The question was what share of Hg replaced by Pb brings the density of HgSe (zinc blende) to 6.47 g/cm³, give or take 0.10 g/cm³. I searched for the answer with PBEsol in VASP. Of all the settings, only 0, 25, 50, 75 and 100 % are open to me for runs.

Starting at 0 %, I got a value of 8.00 g/cm³. The value from my first run was too high, and that run had used the last setting available in that direction. That left one side only, so I tried 25 % and got 7.45 g/cm³.

The last two runs, joined by a straight line, point to about 70 %. I went with 75 %, the closest I could do, which gave 6.50 g/cm³. That falls within the tolerance, so I did not need further runs. It took three runs in all.